# Share of Si replaced by Sb as a control on the distance to the site's neighbours of LaTi3Si4 (Pm)

We want the distance to the site's neighbours of LaTi3Si4 (Pm) at 2.875 Å, within 0.003 Å. Calculations with PBE in CP2K tell us which share of Si replaced by Sb achieves this. Here the calculation accepts only a few settings, namely 0, 6.25, 12.5 and 25 %.

A first calculation at 0 % gives 2.681 Å. Our first choice is the setting at one end of the range, and the result is too low. Only one side is left to search. We continue with 6.25 %, which gives 2.865 Å. The last step goes the right way but not far enough, so we move on to 12.5 %. It gives 2.880 Å. We find no setting within the tolerance. The results for 6.25 % and 12.5 % enclose the target, 2.875 Å, and 12.5 % lies closest at 2.880 Å. Drawing a straight line between the two, we estimate the target at about 10.4 %.